# Search over biaxial strain in the (0001) plane for a target strain normal to the plane of InAs (wurtzite)

The target was a strain normal to the plane of 1.8 %, within 0.2 %, for InAs (wurtzite), to be reached by choosing the biaxial strain in the (0001) plane. The calculations were done with PET-OMAD-S in UPET. The settings open to the runs were limited to -3, -1.5, +1.5 and +3 %.

A first run was made at -1.5 %, giving 1.0 %.

The last value was too low. The next setting, -3 %, was taken from the side indicated by the fact that a crystal that is stretched in a plane usually gets thinner across it, and the run gave 1.8 %.

That value was close enough to 1.8 %, and the search stopped there, having taken two runs.